**Finding the biaxial strain in the (001) plane that gives Si2GeO6 (C2) the wanted volume per atom**

At which biaxial strain in the (001) plane does the volume per atom of Si2GeO6 (C2) reach 13.880 Å³, within 0.030 Å³? I ran PET-OMat-S calculations in UPET 0.3.1 to find out. Calculations were possible at 0, +1, +2 and +3 %, and at no other settings.

Starting at +2 % gives 14.074 Å³. The value so far is too high. Since stretching a crystal usually gives it more volume, the next run goes to 0 %, which gives 13.635 Å³. A linear estimate gives about +1.1 %. The closest available setting is +1 %, with 13.861 Å³. This one is inside the tolerance, and the search ends with three runs.